Target: minimum direct gap of MgTe (wurtzite) at 2.25 eV ± 0.03 eV. Variable: biaxial strain in the (10-10) plane. Method PBEsol, program VASP 6.6.1. Runs are available only at 0, +1.5, +3 and +4.5 %.

The first calculation, at 0 %, gives 2.39 eV. Result of the first run is above the target. That run already sat at the limit of the range, so the search can only move one way. +3 % gives 2.06 eV.

A line through the last two results gives about +1.3 %. Nearest setting is +1.5 %, result 2.24 eV. That meets the tolerance. No further runs needed.